### Locating the pressure that yields a desired mean nearest-neighbour distance for AlP (zinc blende)

Using tblite with GFN1-xTB, we search for the pressure that brings the mean nearest-neighbour distance of AlP (zinc blende) to 2.378 Å within 0.002 Å. Only the settings 0, 1, 2 and 3 GPa are admissible for the calculations.

We start at 0 GPa and obtain 2.408 Å. The value obtained so far is too high. It is known that pressure usually brings the atoms closer together, so the search moves to 2 GPa and obtains 2.386 Å. A straight line through the last two runs reaches the target at about 2.7 GPa. The nearest available setting, 3 GPa, gives 2.377 Å. This lies within the tolerance, and the search ends after three runs.